Calculations with PBE+D3(BJ) in the unnamed code were used to determine at which isotropic strain the band gap of MoTe2 (P6_3/mmc) came to 0.26 eV, within 0.02 eV. The calculations were restricted to the settings -3, -2.4, -1.8, -1.2, -0.6 and 0 %, and no other values were accessible.

At −1.2 %, the first run gave 0.49 eV. The value was too high. Since one run alone did not show which way to go, a second run followed at 0 %, giving 0.61 eV. A linear estimate from the last two runs put the target at about −3.50 %, so the next run was made at the nearest available setting, −3 %. It gave 0.27 eV. Since this fell within the tolerance, the search stopped after three runs.

The complete sequence of runs is summarised in the table that follows.

```
strain (%)  band gap (eV)
−1.2                 0.49
0                    0.61
−3                   0.27
```